### Films with (11-20) faces screened for a prescribed surface energy

The aim is to identify which of 11 films with (11-20) faces has a surface energy of 2.887 J/m² within 0.070 J/m². Candidates are calculated one after another with PET-OMAD-S+D3(BJ) in UPET.

The mean nearest-neighbour distance of each candidate, known from earlier calculations, is listed below.

<table>
<tr><th>candidate</th><th>crystal structure</th><th>film</th><th>mean nearest-neighbour distance (Å)</th></tr>
<tr><td>YAgSe2(11-20)</td><td>P3m1</td><td>6.2 Å</td><td>2.5935</td></tr>
<tr><td>Mg3ZnO4(11-20)</td><td>R-3m</td><td>4.5 Å</td><td>2.0332</td></tr>
<tr><td>Al2Ga3P5(11-20)</td><td>R3m</td><td>5.8 Å</td><td>2.3219</td></tr>
<tr><td>GaAlAs2(11-20)</td><td>R3m</td><td>4.0 Å</td><td>2.4042</td></tr>
<tr><td>AlGa2As2P(11-20)</td><td>P3m1</td><td>5.9 Å</td><td>2.3789</td></tr>
<tr><td>Al3Ga2As3P2(11-20)</td><td>R3m</td><td>7.9 Å</td><td>2.3748</td></tr>
<tr><td>Al3As2P(11-20)</td><td>P3m1</td><td>5.9 Å</td><td>2.3820</td></tr>
<tr><td>AlN(11-20)</td><td>wurtzite</td><td>9.3 Å</td><td>1.8407</td></tr>
<tr><td>GaAlSb2(11-20)</td><td>R3m</td><td>4.3 Å</td><td>2.6077</td></tr>
<tr><td>AlGaInN3(11-20)</td><td>P3m1</td><td>9.8 Å</td><td>1.9083</td></tr>
<tr><td>Ga5As4P(11-20)</td><td>R3m</td><td>7.9 Å</td><td>2.3937</td></tr>
</table>

The choice of candidates is guided by earlier results for films with (11-20) faces, in which a larger mean nearest-neighbour distance mostly goes with a lower surface energy. As the first candidate, Al2Ga3P5(11-20) is calculated, and its surface energy comes out as 1.266 J/m². A smaller mean nearest-neighbour distance is sought in the next candidate because the last result lies below the target. This leads to AlN(11-20), with 1.8407 Å, which gives 2.847 J/m². This crystal is therefore accepted as the one looked for, and the search is concluded.